## Finding the share of P replaced by As that gives LiZnP (half-Heusler) a target lattice parameter a

At which share of P replaced by As does the lattice parameter a of LiZnP (half-Heusler) reach 5.851 Å, within 0.010 Å? We answer this with PBEsol calculations in VASP. The available settings are 0, 25, 50, 75 and 100 %. No other settings can be run.

The search begins at 75 %, which gives 5.829 Å.

This is too low. One run does not show which way to go, so a second run is made at 50 %. It gives 5.777 Å.

The direction was wrong. At 100 %, on the other side, the result is 5.882 Å.

The results for 75 % and 100 % lie on either side of 5.851 Å. The two settings are neighbours, and both results miss the tolerance. 75 % is the closest, with 5.829 Å. A straight line between the results reaches the target at roughly 85 %.